Determination of the shear strain between [001] and [010] that gives Zr3Hf4Mn (Pmm2) a prescribed mean nearest-neighbour distance

Calculations with PBE in GPAW 26.7.0 are used to find the shear strain between [001] and [010] at which the mean nearest-neighbour distance of Zr3Hf4Mn (Pmm2) comes to 2.9974 Å, allowing a deviation of 0.0010 Å. The available settings are restricted to 0, +1.12, +2.25 and +3.38 %, and no intermediate values can be computed.

The first run, at +1.12 %, gives 3.0154 Å. The result lies above the target. To establish which way to move, a second run is made at +2.25 %, yielding 3.0067 Å.

Drawing a straight line through the two most recent results, one expects the target at roughly +3.5 %. At +3.38 %, the nearest setting to this, the value is 2.9971 Å. This value lies within the tolerance, so no further runs are needed.

The runs described above are listed below in the order in which they were carried out.

| strain (%) | mean nearest-neighbour distance (Å) |
|---|---|
| 1.12 | 3.0154 |
| 2.25 | 3.0067 |
| 3.38 | 2.9971 |